At which shear strain between [11-20] and [0001] does BaSi2 (CdI2 type) have a mean nearest-neighbour distance of 2.7182 Å, to within 0.0020 Å? We address this with PBE calculations in GPAW. Calculations could be carried out at 0, +1.5, +3 and +4.5 % and at no other settings.

A first calculation at 0 % returns 2.7415 Å.

Since the first setting lies at one end of the range, a result that is too high leaves only one side open. The search moves to +3 %. This run gives 2.7194 Å. The result falls within the tolerance. In total, the search took two runs.